**A prescribed in-plane stress for NiP2 (C2/c) and the biaxial strain in the (100) plane required to reach it**

Calculations with MACE-MPA-0+D3(BJ), performed with MACE 0.3.16, are used to establish at which biaxial strain in the (100) plane the in-plane stress of NiP2 (C2/c) comes to 3.82 GPa within 0.70 GPa. The settings open to calculation are restricted to -1.6, -0.8, +0.8 and +1.6 %.

A value of −7.44 GPa results from the first run, at −1.6 %. The value obtained so far is too low. Since more stretching needs more tensile stress, the next run is made at −0.8 %, which gives −3.62 GPa. If the last two runs are joined by a straight line, the target is reached at about +0.76 %. The nearest setting that can be used is +0.8 %, where the value is 3.37 GPa. The deviation from the target of 3.82 GPa is within the tolerance, so the search stops here, after three runs in all.